Question: at which share of In replaced by Ga does the band gap of Sc4AlIn3N8 (Cm) reach 0.97 eV, within 0.01 eV? The answer is obtained from WC calculations in SIESTA. Calculations are available only at 0, 33.3, 66.7 and 100 %.

An initial calculation at 0 % gives 1.00 eV. The value from the first run, taken at the outermost setting, was too high. This left one side of the range open, and 33.3 % was tried next, with the result 0.97 eV. This meets the target within the tolerance. No further runs were made.